The target was a minimum direct gap of 3.128 eV, within 0.200 eV, and the candidates were 10 crystals of three elements. I calculated them one at a time with HSE12s in VASP 6.6.1. I used structures that had been relaxed beforehand with r2SCAN. Each candidate's mean atomic mass was known in advance and is given here.

| candidate | mean atomic mass (u) |
|---|---|
| NaBO2 (I-42d) | 16.4 |
| CuInS2 (P-4m2) | 60.6 |
| Ga4SbAs3 (Amm2) | 78.2 |
| SrAg2Te2 (P-3m1) | 111.7 |
| InCuTe2 (P-4m2) | 108.4 |
| Zr2N2O (I4/mmm) | 45.3 |
| SiPbP2 (I-42d) | 74.3 |
| AgBO2 (I-42d) | 37.7 |
| KNbO3 (R3m) | 36.0 |
| SrAg2Se2 (P-3m1) | 92.3 |

For crystals of three elements, a higher mean atomic mass had mostly gone with a smaller minimum direct gap in earlier results. I chose candidates with that in mind.

The search began with AgBO2, for which I got 3.708 eV.

The result was above the target, so the next candidate needed a higher mean atomic mass. I chose Zr2N2O (45.3 u), which gave 3.207 eV.

That was within the tolerance of the target, so this crystal was the one I was looking for.